**Search among crystals of two elements for a target longitudinal speed of sound**

Among 10 crystals of two elements, one with a longitudinal speed of sound of 6.110 km/s, within 0.200 km/s, is sought. The longitudinal speed of sound is calculated for one candidate after another with PBE in GPAW. Values of the mean nearest-neighbour distance, obtained in earlier calculations, are given for each candidate in the following table.

```
candidate          mean nearest-neighbour distance (Å)
PbS (rock salt)                                  3.000
HfBe5 (P6/mmm)                                   2.241
InI (CsCl type)                                  3.662
Si3C (P-4m2)                                     2.072
InSb (wurtzite)                                  2.860
ZnO (rock salt)                                  2.163
GeC (zinc blende)                                1.999
NbCu (P4/mmm)                                    2.760
FeRh (CsCl type)                                 2.611
LaMg (CsCl type)                                 3.437
```

Earlier results for crystals of two elements show that a larger mean nearest-neighbour distance mostly goes with a lower longitudinal speed of sound. This is used to guide the choice.

1. The search starts with InSb, giving 3.417 km/s.
2. Too low a value is obtained, so the search moves to a smaller mean nearest-neighbour distance. For ZnO, with 2.163 Å, the result is 6.169 km/s.

The target value of 6.110 km/s is reached with this crystal, after two runs in total.